## A target transverse speed of sound among crystals of three elements

We seek a crystal among 12 crystals of three elements with a transverse speed of sound of 4.694 km/s, within 0.100 km/s. The transverse speed of sound is computed for one candidate at a time. The calculations use r2SCAN+D3(BJ) in the unnamed code.

Each candidate's volume per atom was calculated before. The values are listed here.

```
candidate	structure	volume per atom (Å³)
AsTeS2	P1	29.4
Sr6GaN5	P6_3/mcm	20.6
BeSnP2	I-42d	19.6
Ta2AsP	Pc	16.3
La2ReO5	P4/n	14.5
ScInN2	P3m1	14.8
Sc3In2N5	I4/mmm	11.8
Na7LiSe4	P-43m	24.4
In2AsP	R3m	26.7
ScGaN2	P3m1	12.7
InAgSe2	I-42d	27.6
Sc4CN3	Pm-3m	11.6
```

For crystals of three elements, volumes per atom and transverse speeds of sound mostly move in opposite directions in earlier results. So a larger volume per atom points to a lower transverse speed of sound. The choice follows this rule. The search begins with Sr6GaN5. It gives 2.683 km/s. This is too low. So a crystal with a smaller volume per atom comes next. That is Sc4CN3, with a volume per atom of 11.6 Å³. It gives 5.907 km/s. The linear estimate from the last two results is a volume per atom of about 15.0 Å³. The closest remaining candidate is ScInN2, with 14.8 Å³. Its result is 3.070 km/s. A straight line through the last two results puts the target at a volume per atom of about 13.0 Å³. Among those left, ScGaN2 comes nearest, at 12.7 Å³. It gives 3.663 km/s. The result lies below the target. So we move to a smaller volume per atom. Sc3In2N5, with 11.8 Å³, gives 4.761 km/s. This crystal is the one we were looking for. The search ends.